**Finding the biaxial strain in the (10-10) plane that gives Cu (hcp) a chosen volume per atom**

This record follows a search for the biaxial strain in the (10-10) plane that brings the volume per atom of Cu (hcp) to 11.804 Å³, within 0.020 Å³. All runs used MEAM in LAMMPS 22 Jul 2025. Calculations are available only at the following settings: 0, +0.75, +1.5 and +2.25 %.

At +2.25 %, the first run gives 12.106 Å³. At this point the result is too high. It is known that stretching a crystal usually gives it more volume. The search therefore continues with +1.5 %, and the value becomes 12.003 Å³. The last two runs, joined by a straight line, point to about +0.05 %. The nearest available setting is 0 %. It gives 11.806 Å³. This meets the target within the tolerance. In total the search took three runs.